# Picking one of the crystals that contain nitrogen by its band gap

Among 10 crystals that contain nitrogen, find one with a band gap of 0.84 eV (tolerance 0.09 eV). Calculations: PBE+D3 in Quantum ESPRESSO 7.5, one candidate per run. Relaxation was done separately, with PBEsol. The table gives the mean atomic mass, known beforehand for all candidates.

```json
[
  {"candidate": "AlInSbN", "structure": "P3m1", "mean atomic mass (u)": 69.39},
  {"candidate": "Ga3As2N", "structure": "I-4m2", "mean atomic mass (u)": 62.17},
  {"candidate": "Ge3N4", "structure": "Fd-3m", "mean atomic mass (u)": 39.13},
  {"candidate": "Pb3AsN", "structure": "Pnma", "mean atomic mass (u)": 142.11},
  {"candidate": "Mg2GeSnN4", "structure": "Pc", "mean atomic mass (u)": 37.00},
  {"candidate": "BN", "structure": "wurtzite", "mean atomic mass (u)": 12.41},
  {"candidate": "Ga2CuSnN4", "structure": "P-6m2", "mean atomic mass (u)": 47.22},
  {"candidate": "Ca3AsN", "structure": "Pnma", "mean atomic mass (u)": 41.83},
  {"candidate": "Ga6PN5", "structure": "P3m1", "mean atomic mass (u)": 43.28},
  {"candidate": "GaInN2", "structure": "R3m", "mean atomic mass (u)": 53.14}
]
```

The choice uses a trend from earlier results for crystals that contain nitrogen: where the mean atomic mass is higher, the band gap is mostly smaller.

First candidate Ga2CuSnN4, result 0.00 eV. As the value fell short of the target, Mg2GeSnN4, whose mean atomic mass is lower at 37.00 u, was calculated next and gave 1.89 eV. Linear estimate: the target sits at a mean atomic mass near 42.68 u. Of the remaining candidates, Ga6PN5 (43.28 u) is closest, giving 0.00 eV. Fell short. Next, Ge3N4, whose mean atomic mass is lower at 39.13 u, gives 2.20 eV. Above the target. A higher mean atomic mass is tried with Ca3AsN (41.83 u), which gives 0.85 eV. This crystal fits, so the search stops.